Among 9 crystals that contain barium, we look for an elastic constant C11 of 273.1 GPa, within 8.0 GPa. Calculations with r2SCAN in VASP test the candidates one after another.

We start from earlier calculations. They give the following formation energy for the candidates.

```
candidate,structure,formation energy (eV/atom)
Ba2TiNbO6,Fm-3m,-3.3334
Ba2NbAlO6,Fm-3m,-3.2836
Ba3SnO,Pm-3m,-1.6428
BaAgAs,P6_3/mmc,-0.9523
Ba2AgSbO6,I4/m,-1.9621
BaPb2,CdI2 type,-0.6570
Ba2AlOsO6,Fm-3m,-2.5642
Ba2AlOsS6,Fm-3m,-1.1477
Ba2AlOsSe6,Fm-3m,-0.9425
```

Earlier results for crystals that contain barium show a trend. Those with a higher formation energy mostly have a lower elastic constant C11. This guides the choice.

The first candidate is Ba3SnO. Its elastic constant C11 comes out at 75.9 GPa. The value is below the target. Next is Ba2TiNbO6, with a lower formation energy of −3.3334 eV/atom. It gives 320.8 GPa. Next comes a linear estimate: a formation energy of about −3.0041 eV/atom. That points to Ba2NbAlO6, whose formation energy is −3.2836 eV/atom. It gives 272.2 GPa. It meets the tolerance. This crystal is the answer, found after three runs.